The goal is a band gap on the k-point mesh of 1.43 eV, within 0.20 eV. There are 9 crystals of space group P321 to choose from, and each is calculated with PBE+U in VASP 6.6.1 only when needed. A gap below 0.1 eV counts as zero. Known from earlier calculations, the formation energy of each candidate is given in the following table.

```
candidate,formation energy (eV/atom)
Eu3Al2Ge4O14,-2.783
AlNiCuF6,-2.691
Cr2Ag6GeF18,-2.134
LiCoPbF6,-2.623
NaAlNiF6,-3.167
AlCoAgF6,-2.715
LiMnAlF6,-3.454
LiMnGaF6,-3.039
LiMnInF6,-2.963
```

To pick the next candidate, we use a trend seen in earlier results for crystals of space group P321: a higher formation energy mostly comes with a smaller band gap on the k-point mesh.

Starting with NaAlNiF6, the result is 5.64 eV.

Too high. A higher formation energy is needed, so LiCoPbF6 (-2.623 eV/atom) is next, giving 1.37 eV.

The search among the candidates therefore ends with this crystal, whose result lies within the tolerance.